At which biaxial strain in the (001) plane does Co5Si3Ge2 (C2/m) attain a density of 7.873 g/cm³, to within 0.007 g/cm³? This was determined from PBEsol calculations performed with the unnamed plane-wave code. Calculations are available only at the following settings: -1.5, -0.75, 0, +0.75 and +1.5 %.

The first setting, 0 %, gives a value of 7.857 g/cm³.

Because stretching a crystal usually lowers its density, a value that is too low indicates on which side the target lies. The next run was therefore made at -0.75 % and yielded 7.893 g/cm³.

The search ends without a setting that meets the tolerance. The target of 7.873 g/cm³ falls between the results obtained at -0.75 % and 0 %, which are adjacent among the available settings. The nearest value, 7.857 g/cm³, belongs to 0 %. A straight line between the two results would reach the target at about -0.33 %.